We want to find the biaxial strain in its plane that brings the minimum direct gap of GaInSe2 (single layer) to 1.1 eV, within 0.1 eV. The minimum direct gap is calculated with PBEsol, using VASP. Runs are possible at 0, +1, +2 and +4 % and at no other setting.

The first run, at 0 %, gives 1.6 eV.

The starting setting sat at the edge of what is available, and the value it produced is too high. That leaves only settings on one side. Running +2 % next gives 1.4 eV.

Drawing a straight line through the last two results gives about +5.0 % for the target. The closest setting that can be run is +4 %. It gives 1.1 eV.

That is within the accepted range of the target, so the search finishes here.